Matching a wanted maximum zone-centre phonon frequency without LO shift within crystals of four elements

We search 10 crystals of four elements for a maximum zone-centre phonon frequency without LO shift of 408.64 cm⁻¹, allowing 20.00 cm⁻¹. The maximum zone-centre phonon frequency without LO shift of each candidate is computed separately with PBEsol in Quantum ESPRESSO. For each candidate, the mean nearest-neighbour distance is known from earlier calculations and is shown below.

```
candidate    structure  mean nearest-neighbour distance (Å)
Sr2CaMoO6        Fm-3m                               2.1326
Li2CdGeO4         C2/m                               1.9791
Y3Sc2InN6        P-3m1                               2.3284
Li2Ag2BrCl3        R3m                               2.6351
V2SiS2N2         P-6m2                               2.0609
Al2GaSbP2        I-4m2                               2.4292
Al4SbAs2P           Pm                               2.4404
LaAlPbO4          I4mm                               2.0925
In3SbAsP            Cm                               2.6078
Li2AuAsS4        P-42m                               2.2940
```

Among crystals of four elements, a larger mean nearest-neighbour distance has mostly gone with a lower maximum zone-centre phonon frequency without LO shift in earlier results, and the search uses this as a guide.

We begin with LaAlPbO4, which gives 639.38 cm⁻¹. The result exceeds the target. We move to a larger mean nearest-neighbour distance and take Y3Sc2InN6 (2.3284 Å), which yields 587.38 cm⁻¹. Since the value is above the target, we turn to Al4SbAs2P, with a larger mean nearest-neighbour distance of 2.4404 Å. It returns 414.90 cm⁻¹. That meets the target of 408.64 cm⁻¹ within the tolerance. The search ends here, after three runs.